Calculations with GLLB-SC in GPAW are used to find the biaxial strain in the (100) plane at which ZnAlInTe2S2 (C2) has a minimum direct gap of 1.86 eV, within 0.01 eV. Before these calculations, the structures were relaxed with r2SCAN. Runs are possible only at the following settings: -1.6, -0.8, 0, +0.8 and +1.6 %.

The first run, at +0.8 %, gives 1.83 eV. This is too low, and one run does not show which way to go, so a second run is made at +1.6 %. It gives 1.78 eV.

A straight line through the last two runs reaches the target at about +0.32 %. The nearest available setting, 0 %, gives 1.86 eV. This is within the tolerance, and the search ends after three runs.